## Finding the biaxial strain in the (001) plane that gives Ca2CoAg (P4/mmm) the wanted volume per atom

The aim is to locate the biaxial strain in the (001) plane for which Ca2CoAg (P4/mmm) has a volume per atom of 21.653 Å³, accurate to 0.030 Å³, and VASP 6.6.1 calculations at the PBEsol level serve this purpose. Calculations are available only at -2, -1, 0, +1 and +2 %, so the answer has to be drawn from these settings.

The search begins at 0 %, where the result is 21.346 Å³. The result so far was too low, and since stretching a crystal usually gives it more volume, the next run used +2 %, which gave 21.650 Å³. The result is therefore close enough to the target, and the search concluded after two runs.